To find the biaxial strain in the (100) plane that gives Zn3CdO4 (Cm) a volume per atom of 13.578 Å³ within 0.030 Å³, I ran MACE-MPA-0 calculations in MACE. Settings other than -2, -1, 0, +1 and +2 % cannot be run.

The first run, at 0 %, gives 13.452 Å³. The value so far is too low. Since stretching a crystal usually gives it more volume, the next run was +2 %, which gave 13.705 Å³.

The linear estimate from the last two runs is about +1.0 %. The closest setting available is +1 %, giving 13.583 Å³. That is within the tolerance of the target, so the search ends here.